Calculations with PBE+D3(BJ) in GPAW were used to determine the strain along [0001] under uniaxial stress at which the volume per atom of Se (P3_121) reaches 24.16 Å³, within 0.01 Å³. No settings other than -1, 0, +1 and +2 % were considered in the calculations.

The search is started at 0 %, where 24.20 Å³ is obtained.

The value is too high. Since one run does not show which way to go, a second run is made at -1 %. It gives 24.24 Å³.

The last two runs, joined by a straight line, place the target at about +1.0 %. At +1 %, the nearest setting available, 24.16 Å³ is obtained.

This value lies within the tolerance, so the search was concluded after three runs.